I want to find the strain along [11-20] under uniaxial stress at which Ga2Tl2TeSe3 (P3m1) has a volume per atom of 28.310 Å³, within 0.030 Å³. For this I use PBE+D3(BJ) in VASP. Runs are possible at -2.4, -1.2, 0, +1.2 and +2.4 %, and at no other settings.

At +2.4 % I obtain 28.891 Å³. The value so far is too high. Since stretching a crystal usually gives it more volume, I move to +1.2 %, which gives 28.760 Å³. If the value changed linearly, the target would be reached at about -2.9 %. The closest available setting is -2.4 %. It gives 28.318 Å³. This is near enough to 28.310 Å³, and the search is finished.

All the runs I went through are set out below in the order in which they were done.

| strain (%) | volume per atom (Å³) |
|---|---|
| 2.4 | 28.891 |
| 1.2 | 28.760 |
| -2.4 | 28.318 |